### Adjusting the thickness of a film with (11-20) faces to set the ionisation energy of GaAlP2 (P3m1)

For GaAlP2 (P3m1), the aim was to find the thickness of a film with (11-20) faces at which the ionisation energy came to 5.947 eV, to within 0.010 eV. This was done by calculations with r2SCAN, using the unnamed plane-wave code. Only the settings 3.8, 5.8, 7.7 and 9.6 Å were open to calculation.

The value obtained in the first run, at 9.6 Å, was 5.863 eV. A value that was too low came from the first run, which had used the outermost setting. This left settings on a single side, and the run with 7.7 Å that came next gave 5.941 eV. With this value inside the tolerance, the search was complete after two runs.